From 11 films with (10-10) faces, a crystal is to be identified whose surface energy is 2.585 J/m², within 0.040 J/m². The surface energy is obtained one candidate at a time from PET-OMat-S calculations in UPET. The values of mean nearest-neighbour distance from earlier calculations are collected in the following table.

```json
[
  {"candidate": "LaZnNi(10-10)", "crystal structure": "P-62m", "film": "12.6 Å", "mean nearest-neighbour distance (Å)": 2.70},
  {"candidate": "LaY(10-10)", "crystal structure": "R-3m", "film": "5.3 Å", "mean nearest-neighbour distance (Å)": 3.39},
  {"candidate": "ZnNiSn2(10-10)", "crystal structure": "P-3m1", "film": "11.0 Å", "mean nearest-neighbour distance (Å)": 2.56},
  {"candidate": "ZrN(10-10)", "crystal structure": "NiAs type", "film": "10.9 Å", "mean nearest-neighbour distance (Å)": 2.26},
  {"candidate": "MgS(10-10)", "crystal structure": "P6_3mc", "film": "3.5 Å", "mean nearest-neighbour distance (Å)": 2.29},
  {"candidate": "TaVC2(10-10)", "crystal structure": "R-3m", "film": "3.5 Å", "mean nearest-neighbour distance (Å)": 2.06},
  {"candidate": "AlIr2Si2(10-10)", "crystal structure": "P-3m1", "film": "10.7 Å", "mean nearest-neighbour distance (Å)": 2.40},
  {"candidate": "Y2In(10-10)", "crystal structure": "P6_3/mmc", "film": "9.2 Å", "mean nearest-neighbour distance (Å)": 3.15},
  {"candidate": "Ni2Ge(10-10)", "crystal structure": "P6_3/mmc", "film": "3.4 Å", "mean nearest-neighbour distance (Å)": 2.37},
  {"candidate": "InN(10-10)", "crystal structure": "wurtzite", "film": "6.2 Å", "mean nearest-neighbour distance (Å)": 2.09},
  {"candidate": "CdS(10-10)", "crystal structure": "wurtzite", "film": "18.1 Å", "mean nearest-neighbour distance (Å)": 2.53}
]
```

Among films with (10-10) faces, the surface energy has in earlier results mostly fallen as the mean nearest-neighbour distance rises, and the search is guided accordingly.

Starting with ZnNiSn2(10-10), the calculated surface energy is 0.733 J/m². To raise the result, the search moves to a smaller mean nearest-neighbour distance: InN(10-10), with 2.09 Å, gives 1.112 J/m². The value is too low. Taking TaVC2(10-10) next, whose mean nearest-neighbour distance is 2.06 Å and thus smaller, gives 2.566 J/m². As this agrees with the target value of 2.585 J/m² within the tolerance, this crystal is the one sought.